Goal: a maximum zone-centre phonon frequency without LO shift of 584.7 cm⁻¹, within 20.0 cm⁻¹, among 10 crystals of space group P3m1 that contain arsenic. Candidates are run singly with SevenNet-0 in SevenNet.

The candidates and their bulk moduli, from earlier calculations:

```
candidate,bulk modulus (GPa)
Li3LaAsP,58
Cd2AsBr,14
AlBAsN,141
Al2SbAs,56
Cd2AsI,17
In3TlAs4,42
In4As3P,44
GaIn2As2P,50
GaInBAs3,61
Cd2AsCl,25
```

Among crystals of space group P3m1 that contain arsenic, a higher bulk modulus has mostly gone with a higher maximum zone-centre phonon frequency without LO shift in earlier results. The search uses this to choose candidates.

Cd2AsCl is calculated first and gives 201.0 cm⁻¹. The value is too low. AlBAsN, whose bulk modulus is higher at 141 GPa, gives 786.2 cm⁻¹. GaInBAs3 follows, chosen for its lower bulk modulus of 61 GPa. Result: 457.1 cm⁻¹. The results and the guiding rule place the required bulk modulus between 61 GPa and 141 GPa, for a target of 584.7 cm⁻¹. No remaining candidate has a bulk modulus in that range, so the search ends here. The nearest value obtained was 457.1 cm⁻¹, for GaInBAs3.